At which share of Zn replaced by Cd does the volume per atom of Zn4SeS3 (Cm) reach 24.3 Å³, within 0.2 Å³? We answer this with calculations using Stillinger-Weber in LAMMPS 22 Jul 2025. Runs can be done at 0, 25, 50, 75 and 100 %, and at no other setting.

We start at 50 %. The result is 22.9 Å³.

The value is below the target. With only one run we cannot tell which way to move, so we try 100 %. The result is 25.5 Å³.

The linear estimate from the last two runs is about 77 %. At 75 %, the nearest available setting, the result is 24.2 Å³.

The value is close enough to the target of 24.3 Å³, so no further run is needed.